### On the strain along [001] under uniaxial stress required for a given minimum direct gap of Ba2ZrTiO6 (Pmm2)

This problem asks for the strain along [001] under uniaxial stress that brings the minimum direct gap of Ba2ZrTiO6 (Pmm2) to 3.16 eV, within 0.01 eV. Each run is an r2SCAN calculation in VASP 6.6.1. Runs are possible at -0.75, 0, +0.75 and +1.5 %, and at no intermediate or other setting.

The first run, at +1.5 %, gives 3.24 eV. The first run, at the extreme setting, gave a value that was too high, which leaves only one direction open. The run at 0 % comes next and yields 3.17 eV. This result is acceptable within the tolerance, which ends the search.